The biaxial strain in the (001) plane at which KLaRu2O6 (Amm2) reaches a given volume per atom

For KLaRu2O6 (Amm2), which biaxial strain in the (001) plane gives a volume per atom of 12.105 Å³, within 0.030 Å³? Each run is an r2SCAN+rVV10 calculation in the unnamed plane-wave code. The set of possible settings is fixed. It consists of 0, +1.5, +3 and +4.5 %.

At +4.5 %, the first run gives 12.621 Å³. Because stretching a crystal usually gives it more volume and the current value is too high, the next setting to try is +1.5 %. This yields 12.265 Å³. Draw a straight line through the last two results. It meets the target at roughly +0.2 %. Next run: 0 %, giving 12.094 Å³. That meets the tolerance, and the search stops after three runs.